At which biaxial strain in the (0001) plane does MgBr2 (CdI2 type) reach a band gap of 5.236 eV, within 0.010 eV? We determine this by r2SCAN calculations with Quantum ESPRESSO. Before these calculations, all structures were relaxed with PBE+D3(BJ). No settings other than -1, -0.5, 0, +0.5 and +1 % can be used for a run.

The starting point is −0.5 %, with a result of 5.167 eV. Too low. To learn the direction, we make a second run at +0.5 %, which yields 5.022 eV. From a linear estimate through the two most recent runs, the target should lie at about −0.98 %. The next run is at −1 %, the nearest available setting, and gives 5.240 eV. The result is within the tolerance, which completes the search. In total we made three runs.